Here the task is to find, among 14 films with (100) faces, a crystal whose net spin moment per atom is 1.89 μB, with a tolerance of 0.07 μB. Each candidate is calculated separately with PBEsol, running the unnamed code. The table below lists the density of states near the Fermi level of every candidate, taken from earlier calculations.

| candidate | crystal structure | film | DOS within 0.2 eV of the Fermi level (states/eV per atom) |
|---|---|---|---|
| ZrCoH3(100) | Cmcm | 5.3 Å | 0.428 |
| Mn4BP3(100) | – | 10 Å, B at the surface | 0.632 |
| ThFe2SiC(100) | Cmcm | 7.7 Å | 0.848 |
| CaRuO3(100) | Pnma | 5.5 Å | 0.651 |
| ThCo2Sn2(100) | P4/nmm | 8.8 Å | 0.858 |
| V5Se2O8(100) | – | 11 Å, Se at the surface | 0.460 |
| CsCuBrCl2(100) | Cmcm | 14.5 Å | 0.671 |
| Fe3CoNi3(100) | Imm2 | 4.9 Å | 1.226 |
| Mn2Fe2Co(100) | C2/m | 17.2 Å | 1.286 |
| FeCo8(100) | I4/mmm | 7.4 Å | 1.153 |
| FeCo2Ni2(100) | C2/m | 7.1 Å | 1.181 |
| CoRuSiGe(100) | P2_1 | 9.2 Å | 0.528 |
| Fe2B(100) | I4/mcm | 5.0 Å | 0.975 |
| Co4Pd2Ir(100) | – | 10 Å, Ir at the surface | 1.104 |

Earlier results for films with (100) faces show that those with a higher density of states near the Fermi level mostly have a larger net spin moment per atom. I use this to guide my choice.

The first candidate is FeCo2Ni2(100). It gives 1.52 μB.

The value falls short, so I look for a higher density of states near the Fermi level and pick Mn2Fe2Co(100), at 1.286 states/eV per atom. Its result is 1.87 μB.

The result lies within the tolerance of the target, which makes this the crystal I wanted.